### Finding the biaxial strain in the (010) plane that gives WMo3S8 (Imm2) a chosen volume per atom

At what biaxial strain in the (010) plane does the volume per atom of WMo3S8 (Imm2) come to 18.341 Å³, within 0.060 Å³? I answered this with r2SCAN+D3(BJ) calculations in VASP. Because the available runs cover just -2, -1, 0, +1 and +2 %, the question can only be answered to the resolution of these settings.

Starting at +2 % gives a value of 18.475 Å³.

It is known that stretching a crystal usually gives it more volume. As the result up to this point was too high, this pointed towards +1 %, which gave 18.182 Å³.

No setting gave a result within the tolerance. The target of 18.341 Å³ lies between the results for +1 % and +2 %, which are neighbouring settings, but neither is close enough. The nearer of the two is +2 %, with 18.475 Å³, and a straight line between the two results reaches the target at about +1.5 %.